## Finding the strain along [001] under uniaxial stress that gives SrNb2PbO6 (P4/mmm) a set mean nearest-neighbour distance

At which strain along [001] under uniaxial stress does the mean nearest-neighbour distance of SrNb2PbO6 (P4/mmm) come to 2.1913 Å, within 0.0006 Å? We find out with PET-MAD-S 1.6 in UPET. We can run the calculation only at -2, -1, 0, +1 and +2 %.

We begin with 0 %. This gives 2.1864 Å. Physics points the way here: stretching a crystal usually moves its atoms apart. With the value too low, we pick +1 %. The result is 2.1898 Å. One step more in the same direction: +2 %. The result is 2.1913 Å. This is close enough. We end the search here.